At which biaxial strain in the (0001) plane does the minimum optical phonon frequency of TiSiC2 (P6_3mc) reach 109.47 cm⁻¹, within 0.90 cm⁻¹? Calculations with PET-OMAD-S in UPET 0.3.1 answer this. Calculations are available only at -2, -1, 0, +1 and +2 %.

The first run, at 0 %, gives 103.83 cm⁻¹.
This is too low, and one run does not show which way to go, so a second run follows at -1 %. It gives 100.54 cm⁻¹.
A linear estimate from the last two runs puts the target near +1.7 %. The closest available setting is +2 %, which gives 114.38 cm⁻¹.
By a straight line through the last two points the target lies at about +0.9 %. The run at +1 %, nearest to it, gives 109.78 cm⁻¹.
That lies close enough to the target of 109.47 cm⁻¹, and the search stops here.